Using GPAW 26.7.0 at the PBE0@PBE level, we search for the thickness of a film with (11-20) faces at which the electron affinity of AlGa2N3 (P3m1) equals 3.423 eV within 0.010 eV. Structural relaxation preceded the present calculations and was carried out with PBEsol. The available runs are restricted to settings of 4.7, 6.3, 7.9 and 9.5 Å.

The search starts at 7.9 Å and returns 3.193 eV. Because the value is too low and one run alone does not reveal which way to proceed, a second calculation at 6.3 Å is carried out. It returns 3.211 eV. The change was in the correct direction yet insufficient. Continuing to 4.7 Å yields 3.425 eV. This falls within the tolerance, and the search is accordingly concluded.

For reference, the complete sequence of runs is given in the following table.

| thickness (Å) | electron affinity (eV) |
|---|---|
| 7.9 | 3.193 |
| 6.3 | 3.211 |
| 4.7 | 3.425 |